Which of 9 crystals that contain zinc has an elastic constant C11 of 204.07 GPa, within 4.00 GPa? To answer this, we calculate the elastic constant C11 of one candidate after another with LDA in CP2K. Earlier calculations provide the mean nearest-neighbour distance for every candidate. These values are collected below.

| candidate | mean nearest-neighbour distance (Å) |
|---|---|
| Zn2CdSeS2 (I-4m2) | 2.3671 |
| ZnPbSe2 (P3m1) | 2.5291 |
| Zn3CdO4 (P-4m2) | 1.9840 |
| ZnHgS2 (P6_3mc) | 2.3528 |
| ZnCuAgGeS4 (I-4) | 2.2747 |
| ZnSnO2 (I4mm) | 2.0733 |
| ScZnInO4 (R3m) | 2.0110 |
| ZrZn3 (Cu3Au type) | 2.8012 |
| Zn2SiGeP4 (I-4) | 2.2711 |

Among crystals that contain zinc, a larger mean nearest-neighbour distance has mostly gone together with a lower elastic constant C11 in earlier results. We use this tendency to choose among the candidates. The first calculation, for ZnCuAgGeS4, yields an elastic constant C11 of 108.82 GPa. Too low a value calls for a smaller mean nearest-neighbour distance. The next candidate is Zn3CdO4, at 1.9840 Å, and it yields 204.69 GPa. This crystal is therefore the one sought, and the search ends here.